### Adjustment of the biaxial strain in the (0001) plane to reach a chosen band gap for GaSe (P6_3mc)

Target: a band gap of 0.271 eV for GaSe (P6_3mc), within 0.050 eV. The setting varied is biaxial strain in the (0001) plane, and each run is carried out with PBE+D3(BJ) in the unnamed code. Calculations can be carried out only at -2.4, -1.2, 0, +1.2 and +2.4 %, so any answer is restricted to these settings.

The search begins with a run at −1.2 %. The result is 1.120 eV. The result exceeds the target. To establish the direction, a further run is made at −2.4 %, returning 1.252 eV. That step was in the wrong direction. A run at 0 % instead returns 0.833 eV. Drawing a straight line through the two most recent points suggests about +3.2 %. The closest setting that can be used is +2.4 %, yielding 0.300 eV. The result is close enough to 0.271 eV, and the search stops here after four runs.